The aim is to find the biaxial strain in the (0001) plane at which LiF (wurtzite) has a volume per atom of 9.880 Å³, to within 0.010 Å³. Calculations were carried out with WC in Quantum ESPRESSO. The available settings are limited to -2, -1, 0, +1 and +2 %.

At 0 %, the initial calculation yields 10.064 Å³. The result up to this point is too high. Given that stretching a crystal usually gives it more volume, the setting -1 % is taken next, and it gives 9.983 Å³. A linear estimate from the last two results places the target near -2.3 %, so the next run is made at -2 %, yielding 9.885 Å³. The result is within the tolerance, so no further runs are needed. The search required three runs in total.